**Finding the biaxial strain in the plane normal to [001] that gives MoS2 (2H-MoS2 type) the wanted band gap**

Let's find, for MoS2 (2H-MoS2 type), the biaxial strain in the plane normal to [001] at which the band gap is 1.26 eV, allowing 0.03 eV either way. The calculations are done with r2SCAN+rVV10 in the unnamed code. Here the choice is fixed in advance: a run is possible at -4.47, -3.15, -0.77, 0, +0.63, +2, +2.04 and +3.04 % and at no other setting.

At 0 %, the first calculation comes out at 1.01 eV. Lower than we want. A single run can't show the direction, so we take -0.77 % next and get 1.05 eV.

If the change were linear, the target would be at about -4.812 %. Nearest to that is -4.47 %, and the run there gives 1.25 eV. So we are within the tolerance of the target and can stop here.